**Films with (010) faces: screening by surface energy**

This record asks which of 13 films with (010) faces has a surface energy of 1.182 J/m², to within 0.070 J/m². The surface energy is calculated for one candidate at a time with rigid-ion Morse in LAMMPS.

The candidates and their mean nearest-neighbour distances, as obtained in earlier calculations, are as follows:

```
candidate       crystal structure    film  mean nearest-neighbour distance (Å)
ZrTi3O8(010)                 Cmmm  10.0 Å                                1.921
Mg4ZnO5(010)                 Immm   8.4 Å                                2.104
Ca3MnO4(010)                 C2/m   5.0 Å                                2.271
Al2O3(010)                   Pbcn   9.6 Å                                1.800
Sc2TiSiO7(010)                 Cm  13.1 Å                                1.754
Ca2SnO4(010)                 Pbam   9.7 Å                                2.111
MgZnO2(010)                Pmc2_1  11.2 Å                                1.945
Sr3Ca2O5(010)                C2/m   7.0 Å                                2.406
CaAl2O4(010)               P2_1/m   9.4 Å                                1.917
GeSnO4(010)                P2_1/c   9.3 Å                                1.849
TiSiO4(010)                  Cmmm   6.4 Å                                1.770
Mg2SiO4(010)                 Pbam   8.8 Å                                1.839
MgZn3O4(010)                 Amm2   7.9 Å                                1.894
```

Among films with (010) faces, a larger mean nearest-neighbour distance has mostly gone with a lower surface energy in earlier results. The search used this as a guide.

The search begins with CaAl2O4(010), whose surface energy comes out at 1.599 J/m². The value is above the target, so Ca2SnO4(010) is chosen for its larger mean nearest-neighbour distance of 2.111 Å. Its result is 1.493 J/m². As the result exceeds the target, the next candidate has a larger mean nearest-neighbour distance. Ca3MnO4(010) (2.271 Å) yields 1.502 J/m². Contrary to the rule of thumb, Ca3MnO4(010) ended up further from the target. Evidently mean nearest-neighbour distance is not all that counts. The search goes on. With the result too high, the next choice is Sr3Ca2O5(010), which has a larger mean nearest-neighbour distance (2.406 Å). The calculation gives 1.163 J/m². That matches 1.182 J/m² closely enough, so the search stops after four runs.